For InP (zinc blende), the task is to tune the biaxial strain in the (001) plane until the phonon-limited hole mobility at 300 K in the strained plane is 166.61 cm²/(V s), within 5.00 cm²/(V s). Each setting is calculated with PBEsol in Quantum ESPRESSO 7.5. Mobilities combine HSE06 bands (VASP) with GGA electron–phonon couplings (Quantum ESPRESSO). The setup allows runs at -1.5, -1, -0.5 and 0 % only, and nothing in between.

The first run, at -1.5 %, gives 262.33 cm²/(V s). The first run already used the setting at the end of the range, and its value came out too high. Only settings on one side remain, so the next run used -1 %, which gave 234.70 cm²/(V s).

Taking a straight line through the last two runs, we expect the target near +0.23 %. The run at 0 %, the nearest setting available, gives 169.54 cm²/(V s). The value is within the tolerance, and we stopped the search at this point, after three runs in total.

The table below lists all runs described above, in the order in which they were made.

| strain (%) | phonon-limited hole mobility at 300 K in the strained plane (cm²/(V s)) |
|---|---|
| -1.5 | 262.33 |
| -1 | 234.70 |
| 0 | 169.54 |